Calculations with LDA in SIESTA 5.4.2 were used to find the strain along [100] under uniaxial stress at which ReMo3S8 (Imm2) attains a volume per atom of 16.661 Å³, within 0.020 Å³. No settings other than -2.4, -1.2, 0, +1.2 and +2.4 % can be used in the calculations.

The first run, at +1.2 %, gave 16.762 Å³. Because stretching a crystal usually gives it more volume, a value that is too high indicates on which side the next setting should lie. Accordingly, -1.2 % was tried, with a result of 16.554 Å³. According to a straight line through the two latest results, the target lies at about 0.0 %. At 0 %, the nearest possible setting, 16.659 Å³ was obtained. With this, the target was reached to within the tolerance after three runs in total.